Calculations with PBE in GPAW were used to find the biaxial strain in its plane giving W2SeS3 (single layer) a film height of 3.280 Å, within 0.004 Å. Only the settings 0, +1, +2 and +4 % were available for the runs.

The search began at 0 %, which gave 3.302 Å. With the first run already at the end of the available settings and its result too high, only one side was left to search. The run at +2 % followed and gave 3.257 Å. A straight line through the last two runs reached the target at about +1.0 %. The nearest setting available, +1 %, gave 3.279 Å. This was close enough to 3.280 Å, and the search was closed after three runs.

A record of all runs, in the order in which they were performed, is given below.

| strain (%) | height (Å) |
|---|---|
| 0 | 3.302 |
| 2 | 3.257 |
| 1 | 3.279 |